Which of 14 crystals of three elements has a minimum direct gap of 2.1 eV, within 0.3 eV? To answer this, I calculated the minimum direct gap of one candidate after another with PBE0 in the unnamed plane-wave code. The structures used here are those obtained from an earlier relaxation with PBEsol.

Each candidate's mean atomic mass is known in advance, as shown in the table below.

\begin{tabular}{lrr}
\hline
candidate & structure & mean atomic mass (u) \\
\hline
AlCuO2 & P6\_3/mmc & 30.63 \\
TiSi4C5 & I-4m2 & 22.03 \\
Si5GeSn2 & R3m & 56.31 \\
SnSiO4 & C2 & 35.13 \\
Al3GaO6 & R3 & 24.67 \\
Cd5TeSe4 & I-4m2 & 100.55 \\
HfSi2O6 & C222 & 36.74 \\
Ge2SnO6 & C222 & 40.00 \\
Ga3As2P & P3m1 & 65.00 \\
Lu2Ti2O7 & Fd-3m & 50.70 \\
GaInAs2 & P3m1 & 83.60 \\
GaInAs2 & R3m & 83.60 \\
W3SeO12 & Pmm2 & 51.40 \\
Hf3SnO8 & Amm2 & 65.18 \\
\hline
\end{tabular}

For crystals of three elements, earlier calculations show that the minimum direct gap mostly falls as the mean atomic mass rises: a higher mean atomic mass usually comes with a smaller minimum direct gap. This guided my choice. Starting with W3SeO12, I obtain 3.1 eV. Since the result exceeds the target, the next candidate has a higher mean atomic mass. I took Hf3SnO8 (65.18 u) and obtained 5.4 eV. The result for Hf3SnO8 moved away from the target, contrary to the rule of thumb, so the mean atomic mass is clearly not the only factor. I continued the search from here. To bring the result down, I turned to Cd5TeSe4, which has a higher mean atomic mass of 100.55 u. Its result is 2.0 eV. This crystal is therefore the one I was looking for.